At which strain along [0001] under uniaxial stress does the density of Hf3Ti2N5 (R-3m) come to 11.065 g/cm³, within 0.008 g/cm³? We answer this with PET-OMAD-S calculations in UPET 0.3.1. Calculations are available only at -2, -1, 0, +1 and +2 %.

Starting at −2 %, we obtain 11.109 g/cm³.

The value so far is too high. Since stretching a crystal usually lowers its density, the next run used −1 %, which gave 11.069 g/cm³.

This result lies within the tolerance, which ends the search after two runs.